Task: find which of 13 crystals that contain silicon has a minimum direct gap of 2.92 eV, within 0.20 eV. Minimum direct gap is calculated one candidate at a time with PBEsol in the unnamed code.

The table lists the mean nearest-neighbour distance of every candidate, taken from earlier calculations.

```
candidate           mean nearest-neighbour distance (Å)
TiSiO4 (F-43m)                                   1.6535
SiGe (zinc blende)                               2.3991
Si4GeC5 (P3m1)                                   1.8937
HfSi3Ge2N8 (Cc)                                  1.7735
ZrSi4C5 (P3m1)                                   1.9185
SiSe2 (P3_221)                                   2.3007
Li2SiF6 (P321)                                   1.7604
Si2GeSn3N8 (Cm)                                  1.9151
SiO2 (I-42d)                                     1.6195
Cd2SiSnP4 (I-4)                                  2.3616
SiGe (P6_3mc)                                    2.3943
ZnSiP2 (I-42d)                                   2.2775
SiSn (P6_3mc)                                    2.5921
```

In earlier results for crystals that contain silicon, the mean nearest-neighbour distance and the minimum direct gap mostly move in opposite directions. A candidate with a larger mean nearest-neighbour distance is therefore expected to have a smaller minimum direct gap.

1. The search starts with SiO2: minimum direct gap is 5.81 eV.
2. To bring the value down, ZrSi4C5 (mean nearest-neighbour distance 1.9185 Å, so larger) is tried: 1.02 eV.
3. Linear estimate: mean nearest-neighbour distance near 1.7999 Å. The nearest remaining candidate, HfSi3Ge2N8 at 1.7735 Å, gives 2.96 eV.

That meets the target within the tolerance. This crystal is the one sought, and the search ends here.